Task: find the biaxial strain in the (0001) plane at which the band gap of Al3As2P (P3m1) reaches 1.321 eV, within 0.004 eV. Calculations with LDA in Quantum ESPRESSO 7.5 answer this. These calculations used structures already relaxed with PBEsol. The available settings are -0.5, 0, +0.5 and +1 %, and nothing in between can be run.

Starting at 0 % yields 1.287 eV. Too low so far. With a single point the direction is unknown, so -0.5 % is tried next, giving 1.247 eV. The last two results, joined by a straight line, point to about +0.43 %. At +0.5 %, the closest setting, the value is 1.323 eV. That is within the tolerance of the target, so the search ends.